We searched for the share of Ga replaced by In that brings the density of AlGa3O6 (Cm) to 5.45 g/cm³ within 0.04 g/cm³, calculating each setting with SevenNet-0 in SevenNet 0.13.0. Calculations are available only at 0, 33.3, 66.7 and 100 %, so the answer is limited to these settings.

The first run, at 100 %, gives 6.00 g/cm³. With the first run at an extreme setting giving too high a value, there was only one way to go, and 33.3 % was run next, giving 5.46 g/cm³. With this the target of 5.45 g/cm³ is met within the tolerance, and the search is complete.